Exercise: which of 10 crystals that contain iridium has a longitudinal speed of sound of 3.86 km/s, within 0.04 km/s? The longitudinal speed of sound is calculated one candidate at a time with PBEsol in VASP.

The table lists the volume per atom of every candidate, taken from earlier calculations.

```
candidate              volume per atom (Å³)
CeIr3B (Pm-3m)                         15.0
In2Ir (I4/mcm)                         19.7
CuAgIrRu (P4mm)                        13.9
Al3NiAgIr (P4mm)                       13.7
Al3GaIr4 (Im-3m)                       13.5
CuIr (P4/mmm)                          12.9
Ta7Ir (Pm-3)                           17.3
Ir3Ge (I4/mcm)                         14.2
IrO2 (Pa-3)                             9.7
IrMoSi (half-Heusler)                  16.3
```

Earlier results for crystals that contain iridium show that those with a larger volume per atom mostly have a lower longitudinal speed of sound. This guides the choice of the next candidate. Start with IrMoSi. The result is 5.55 km/s. The value exceeds the target, so the choice moves to a larger volume per atom. In2Ir (19.7 Å³) gives 3.86 km/s. The result meets the target of 3.86 km/s, so this is the crystal that was looked for.